Which of 14 crystals that contain tin has a band gap of 2.7 eV, within 0.1 eV? The band gap was calculated for one candidate at a time with LAK in VASP. The crystal structures used here had previously been relaxed with HSE06. Each candidate is listed below together with its known mean atomic mass.

| candidate | structure | mean atomic mass (u) |
|---|---|---|
| ZrSnO4 | P-42_1m | 45.66 |
| Si5SnN8 | Pm | 26.51 |
| Sr2TiSnO6 | I4/m | 43.78 |
| SnPbO3 | I4/mcm | 74.78 |
| SrSnO3 | I4/mcm | 50.87 |
| SnPb4TeSe4 | R3m | 139.10 |
| Lu2SnTe | I-42d | 149.06 |
| CdSnO3 | R3c | 55.82 |
| ZnCdSn2O6 | R3 | 51.12 |
| BaSnF6 | R-3m | 46.25 |
| ZnSnO3 | R3c | 46.42 |
| ZnSnP2 | I-42d | 61.51 |
| Cd2SnO4 | Pbam | 58.22 |
| ZrSnO4 | I4_1md | 45.66 |

For crystals that contain tin, earlier results indicate that the band gap is mostly smaller where the mean atomic mass is higher. The choice of candidates follows this tendency. A first calculation on SnPb4TeSe4 yields 0.7 eV. The next candidate is SnPbO3, selected for its lower mean atomic mass of 74.78 u, since the previous value was too low. Its result is 2.7 eV. The result falls within the tolerance, so this crystal is the one that was looked for, and the search ends after two runs.